We need the share of Sb replaced by As that brings the lattice parameter a of GaSb (zinc blende) to 5.9987 Å, within 0.0200 Å. Runs are made with PBEsol in GPAW. Results can be obtained only for 0, 25, 50, 75 and 100 %.

First run, at 75 %: 5.8001 Å. The value is below target. To find the direction, we run at 25 %. Result: 6.0121 Å. The target was 5.9987 Å. This result is within the tolerance, so the search stops. For reference, interpolation puts exactly 5.9987 Å at about 28.2 %.